This part concerns Ti3AlC (Pm-3m). Using SevenNet-0 calculations in SevenNet 0.13.0, I search for the pressure at which its density is 4.29 g/cm³, give or take 0.01 g/cm³. I have set up calculations at 0, 2, 4 and 6 GPa only. Settings between these values are not possible.

My first calculation was at 0 GPa. The result is 4.15 g/cm³.

The value so far was too low. Since pressure raises the density, I moved to 4 GPa, on the side this points to, and obtained 4.29 g/cm³. This result lies within the tolerance, and I ended the search at this point.